**Going through crystals of space group P4mm that contain gold to hit a chosen elastic constant C11**

Out of 9 crystals of space group P4mm that contain gold, which one has an elastic constant C11 of 71 GPa, within 6 GPa? We calculate elastic constant C11 one candidate at a time with MACE-MPA-0 in MACE.

For each candidate, the formation energy is already known from earlier calculations, as shown in the table.

\begin{tabular}{lr}
\hline
candidate & formation energy (eV/atom) \\
\hline
InAu9SnSb & -0.0276 \\
SmYAu2Bi4 & -0.5512 \\
Al3Ni2Au3 & -0.3021 \\
BaZrAl4Au4 & -0.5126 \\
AlGaAu & -0.1560 \\
Co3Au3Ru2 & 0.3069 \\
ZnCo3Au3Pd & 0.0982 \\
LiLaAu4Ge4 & -0.3625 \\
Fe2Co2Au3Pt & 0.0523 \\
\hline
\end{tabular}

For crystals of space group P4mm that contain gold, a higher formation energy has mostly gone with a higher elastic constant C11 in earlier results, so that's a useful guide here.

We start with Co3Au3Ru2, and its elastic constant C11 comes out at 220 GPa. Too high. Next is LiLaAu4Ge4, whose formation energy is lower at −0.3625 eV/atom, and it gives 96 GPa. A linear estimate from the last two runs points to a formation energy of around −0.4975 eV/atom. So next is BaZrAl4Au4, at −0.5126 eV/atom, and the result is 117 GPa. So BaZrAl4Au4 took us further from the target, even though formation energy said otherwise. Formation energy is only a rough guide, and the search continues. Since the result is above the target, we pick SmYAu2Bi4 with its lower formation energy of −0.5512 eV/atom. That gives 72 GPa. This one meets the target of 71 GPa within the tolerance, which makes it the crystal we were after.